Density of NaScO2 (I4_1/amd) as a function of pressure

The aim is to find the pressure for which NaScO2 (I4_1/amd) has a density of 3.69 g/cm³, with a tolerance of 0.01 g/cm³. Each run is a calculation with PBEsol in VASP 6.6.1. Results can be looked up for the settings 0, 1.5, 3, 4.5 and 6 GPa, but not for any intermediate setting.

Starting at 3 GPa, we obtain 3.78 g/cm³.

We know that pressure raises the density. With the value too high, the next run uses 0 GPa and gives 3.69 g/cm³. This meets the target within the tolerance. In total the search took two runs.